# Finding the biaxial strain in the (110) plane that gives PbSe (rock salt) a wanted strain normal to the plane

I ask at which biaxial strain in the (110) plane the strain normal to the plane of PbSe (rock salt) reaches 0.9 %, within 0.2 %, and answer it with LDA calculations in CP2K 2026.2. The available settings are limited to -2.4, -1.2, +1.2 and +2.4 %. No other settings can be run.

The first run, at -2.4 %, gives 1.8 %.
I next try -1.2 %, because the current value is too high and a crystal that is stretched in a plane usually gets thinner across it. The run gives 0.9 %.
This meets the target of 0.9 % within the tolerance, so no further run is needed.